### Setting the biaxial strain in its plane to reach a chosen mean nearest-neighbour distance in GaSbSe3 (single layer)

For GaSbSe3 (single layer), we search for the biaxial strain in its plane that brings the mean nearest-neighbour distance to 2.6669 Å. A result within 0.0010 Å counts as a match. The method is PET-OMAD-S, and the program is UPET 0.3.1. The runs are limited to 0, +1, +2 and +3 %.

At 0 %, the first run gives 2.6595 Å. The value so far is too low. We know that stretching a crystal usually moves its atoms apart. So the next run used +2 %. It gave 2.6700 Å. We draw a straight line through the last two results. It meets the target at about +1.4 %. So we run at +1 %, the closest available setting, and get 2.6643 Å. +1 % and +2 % are neighbouring settings. Their results enclose the target of 2.6669 Å. Still, both miss the tolerance. The nearer result is for +1 %, at 2.6643 Å. A straight line between them meets the target at about +1.5 %.